Which of 13 crystals that contain selenium has an effective hole mass of 1.25 mₑ, within 0.04 mₑ? To find out, the effective hole mass was calculated for one candidate after another with PBE+D3(BJ) in VASP 6.6.1. For each of the candidates, the band gap is known from previous calculations. These values are given below.

```
candidate      structure  band gap (eV)
AlPSe4              I222          1.019
Se8S                  P1          0.572
Bi4Sb4TeSe5S6         Pm          0.457
SiSeS               Pbam          1.961
Hf3SeS5               R3          0.761
ScBi2SbTe4Se2         Pm          0.549
Ga4Te2SeS             Cm          0.536
WMo3Se8             Pmm2          0.747
Hf2Sn3Se5S5         P3m1          0.462
GeSn3SeS7           P3m1          0.360
Al4SeS3            P-6m2          1.283
ZrHfSeS3              Cm          0.592
WSeS              P6_3mc          0.816
```

For crystals that contain selenium, earlier results suggest that a larger band gap usually goes with a larger effective hole mass. This trend helped to decide which candidate to try next.

I began with AlPSe4, which gives 1.16 mₑ. The result falls short of the target, so Al4SeS3 was chosen for its larger band gap (1.283 eV). It gives 0.57 mₑ. This is further from the target than before, despite the band gap of Al4SeS3, so the band gap alone cannot guide the search. I carried on nonetheless. Since the result is too low, I moved to SiSeS, whose band gap is larger at 1.961 eV, and this gives 1.25 mₑ. This lies close enough to the target of 1.25 mₑ, so the search ended with this crystal after three runs.